At what strain along [010] under uniaxial stress does the volume per atom of W2MoO9 (Cmmm) come to 15.00 Å³? A result within 0.02 Å³ is accepted, and each run is made with PET-MAD-S 1.6 in UPET. The settings at which a calculation may be performed are restricted to -2, -1, 0, +1 and +2 %.

The first run, at 0 %, gives 14.90 Å³. The next setting is fixed by the observation that stretching a crystal usually gives it more volume. As the present value is too low, the run is made at +2 %. It gives 15.12 Å³.

Drawing a straight line through the two most recent results places the target at about +0.9 %. The calculation is carried out at +1 %, the setting closest to this, giving 15.01 Å³. This value is accepted, as it lies within the tolerance of the target.